Which of 9 crystals that contain nitrogen has a density of 6.01 g/cm³, within 0.30 g/cm³? The density is calculated one candidate at a time with PET-OMAD-S in UPET.

The table below gives the known mean atomic mass for each candidate.

| candidate | mean atomic mass (u) |
|---|---|
| Ta2VN3 (P-6) | 76 |
| W5MoN6 (Pmm2) | 92 |
| Si3Ge3N8 (Pm) | 30 |
| Sc3AlN4 (Cmmm) | 27 |
| InCN2 (P6_3/mmc) | 39 |
| TiMoN2 (R3m) | 43 |
| Mg7SiN6 (Ibam) | 20 |
| RuMoN (I-4m2) | 70 |
| HfSi2Ge2SnN8 (P1) | 44 |

For crystals that contain nitrogen, a higher mean atomic mass mostly goes with a higher density. The choice of candidate follows this.

1. The search begins with Si3Ge3N8. The calculated density is 4.31 g/cm³.
2. The result falls short of the target. We move to InCN2, with a higher mean atomic mass of 39 u, and get 4.51 g/cm³.
3. Too low. Next is HfSi2Ge2SnN8, whose mean atomic mass is higher at 44 u. The result is 6.21 g/cm³.

This crystal matches the target. No further candidates are needed.